### Finding a crystal with a chosen mean nearest-neighbour distance among crystals of two elements

Target: mean nearest-neighbour distance of 2.653 Å ± 0.040 Å among 15 crystals of two elements. Candidates are calculated one by one with PET-OMat-S+D3(BJ) in UPET.

The mean atomic mass is already known for every candidate:

```
candidate         mean atomic mass (u)
Li2S (rutile)                       15
RuAs2 (Pnnm)                        84
AlS (P6_3mc)                        30
BaTe (rock salt)                   132
CO2 (Cmce)                          15
TiO2 (Pbcn)                         27
FeB2 (Pnma)                         26
SiS2 (P4_2/nmc)                     31
Al2O3 (R3m)                         20
BeO (wurtzite)                      13
CaS (P6_3/mmc)                      36
In2S3 (P-3m1)                       65
AlS (P6_3/mmc)                      30
ZnTe (P6_3mc)                       96
SnF4 (C2/c)                         39
```

The choice of candidates follows a trend seen earlier for crystals of two elements. Those with a higher mean atomic mass mostly have a larger mean nearest-neighbour distance. Run 1, AlS (P6_3/mmc): 2.312 Å. The result is too low. Moving to a higher mean atomic mass, SnF4 at 39 u gives 2.106 Å. The result for SnF4 moved away from the target, against the rule of thumb. Mean atomic mass is not all that counts. The search continues. To bring the value up, In2S3 is chosen for its higher mean atomic mass (65 u). Result: 2.581 Å. To bring the value up, RuAs2 is chosen for its higher mean atomic mass (84 u). Result: 2.441 Å. RuAs2 went the wrong way despite its mean atomic mass, so the mean atomic mass alone does not decide. Continuing. To bring the value up, ZnTe is chosen for its higher mean atomic mass (96 u). Result: 2.635 Å. This crystal meets the target within the tolerance. The search stops here.